This search concerned the strain along [100] under uniaxial stress needed for ScPO4 (I4_1/amd) to reach a minimum direct gap of 5.85 eV, within 0.01 eV. The minimum direct gap was calculated with mBJ, using VASP. The crystal structures had been relaxed with r2SCAN before these calculations were made. Runs were possible at 0, +0.8, +1.6 and +2.4 % and at no intermediate or further settings.

The first value obtained, at 0 %, was 5.89 eV.

At the outermost setting the value was too high. This left the settings on one side only, and of these +0.8 % was taken next. It gave 5.85 eV.

The result lay within the tolerance of the target, so the search for 5.85 eV was complete after two runs.